Search over biaxial strain in the (100) plane for a target density in ZnWO4 (P2/c)

Using PET-OMat-S+D3(BJ) in UPET 0.3.1, the biaxial strain in the (100) plane is varied until the density of ZnWO4 (P2/c) lies within 0.010 g/cm³ of 7.801 g/cm³. Only the settings -2, -1, 0, +1 and +2 % were available for the runs.

With the setting at 0 %, the first result is 7.650 g/cm³.

So far the result is too low, and because stretching a crystal usually lowers its density, the search moves to -2 %. There the calculation gives 7.801 g/cm³.

Here the target of 7.801 g/cm³ is met within the tolerance, after two runs in total.